At which biaxial strain in the (001) plane does the volume per atom of CsF (rock salt) come to 26.80 Å³, to within 0.04 Å³? This question is addressed through PBEsol calculations carried out in Quantum ESPRESSO 7.5. The runs are restricted to 0, +0.75, +1.5 and +2.25 %, and no other settings are available.

The initial run was made at 0 % and produced 26.26 Å³. The value obtained so far is too low. Since stretching a crystal usually gives it more volume, the next run was made at +0.75 %, which gives 26.54 Å³. A linear estimate from the last two results places the target at about +1.45 %. The run was made at +1.5 %, the closest setting available, and yielded 26.82 Å³. This value agrees with the target of 26.80 Å³ within the tolerance, and the search ends here.